Task: find the biaxial strain in the (001) plane at which SrCaRu2O6 (I-42m) has a volume per atom of 12.11 Å³, within 0.01 Å³. The runs use SevenNet-l3i5 in SevenNet. Runs are possible only at -0.5, 0, +0.5 and +1 %.

The first run is at 0 %. It gives 12.18 Å³. The value so far is too high. We know that stretching a crystal usually gives it more volume. So the next setting is -0.5 %. It gives 12.11 Å³. That is close enough. The search took two runs.